Workflow record: minimum optical phonon frequency of Al2InN3 (P3m1) controlled by biaxial strain in the (0001) plane

The question was which biaxial strain in the (0001) plane gave Al2InN3 (P3m1) a minimum optical phonon frequency of 105.5 cm⁻¹, within 0.5 cm⁻¹. It was answered with calculations using PBEsol in VASP. Only the settings -4.5, -3, -1.5 and 0 % were available for the runs.

The search began at -3 %, which gave 100.0 cm⁻¹. The result was too low. With only one point, the direction was unknown, so -1.5 % was tried next, and it gave 103.5 cm⁻¹. Following a straight line through the last two points, the target was expected at about -0.6 %. The next run, at 0 %, gave 105.2 cm⁻¹. With the result within the tolerance around the target of 105.5 cm⁻¹, the search was complete after three runs.